# Finding the share of P replaced by As that gives CdGeP2 (I-42d) the wanted lattice parameter a

We seek the share of P replaced by As at which CdGeP2 (I-42d) attains a lattice parameter a of 5.8710 Å to within 0.0100 Å, determining it through HSE06 calculations in the unnamed code. Calculations are available only at 0, 25, 50, 75 and 100 %, so the answer has to be drawn from these settings.

The first run, at 100 %, gives 5.9838 Å. A value that is too high at the very end of the range leaves only the settings on one side to be tried, and the search accordingly moved to 75 %, where the result was 5.9272 Å. A linear estimate based on the two latest runs gives roughly 50 %, and the calculation at the closest available setting, 50 %, returns 5.8674 Å. The result is therefore close enough to the target, and the search concluded after three runs.